We ask which of 13 films that contain oxygen has an ionisation energy of 6.73 eV, within 0.10 eV, and calculate the ionisation energy one candidate at a time with LDA in CP2K. The structures come from a prior relaxation with HSE06. The table below lists the band gap of every candidate from earlier calculations.

```
candidate         crystal structure    film  band gap (eV)
Mg2ZnCdO4(11-20)               P3m1   5.0 Å          1.526
Pb3O4(100)                     Pbam   6.8 Å          1.786
SnO2(110)                      Pbcn   3.7 Å          1.536
Bi2SO2(100)                    Pnnm   5.7 Å          1.200
Y2ZnNiO6(11-20)                 R-3   5.4 Å          0.388
Bi2SeO6(110)                   Ccce  10.7 Å          2.615
SnPb3O6(11-20)                  R-3   5.9 Å          1.419
ZnAlNO(100)                  Pca2_1  13.7 Å          1.706
InBiO3(11-20)                   R3c   8.8 Å          2.325
Zn2GaNO2(100)                Cmc2_1   4.8 Å          1.662
MgNiO3(0001)                    R-3   4.5 Å          1.254
LaBiO4(001)                    C2/c   6.2 Å          0.802
ScVO4(001)                   I4_1/a   7.9 Å          2.465
```

Earlier work on films that contain oxygen shows the ionisation energy mostly rising together with the band gap, so candidates with a larger band gap are expected to have a higher ionisation energy. ZnAlNO(100) comes first and gives 5.77 eV. Too low. The next candidate, ScVO4(001), has a larger band gap (2.465 eV) and yields 8.13 eV. A linear estimate from the last two results suggests a band gap of about 2.015 eV. Among those left, Pb3O4(100) is nearest, at 1.786 eV. Its result is 6.67 eV. The search therefore ends with this crystal after three runs.